I sought, among 8 crystals that contain magnesium, a crystal with a band gap of 1.8 eV within 0.1 eV. The band gap was computed with LDA in GPAW 26.7.0, one candidate at a time. For each candidate I already have the formation energy from previous calculations, which the following table lists.

```
candidate,formation energy (eV/atom)
MgCo2Si (Heusler),-0.41
MgZrO3 (Amm2),-3.11
Mg2Zn2SeS3 (P3m1),-1.14
MgCd2SeS2 (P3m1),-0.89
MgHgSe2 (P3m1),-0.72
Mg3Zr3Tl2 (Amm2),-0.11
MgCdSe2 (P3m1),-0.89
MgZnSe2 (P3m1),-0.93
```

To choose among the candidates, I rely on a trend seen in earlier results for crystals that contain magnesium: where the formation energy is higher, the band gap is mostly smaller.

I began with MgHgSe2, for which the band gap comes out as 0.3 eV. Since the value falls short of the target, the next candidate should have a lower formation energy. I chose MgZrO3 (-3.11 eV/atom) and obtained 2.0 eV. This is too high, so I turned to a crystal with a higher formation energy: Mg2Zn2SeS3, whose formation energy is -1.14 eV/atom. It gives 1.8 eV. This is the crystal I was looking for, so the search ends here, after three runs.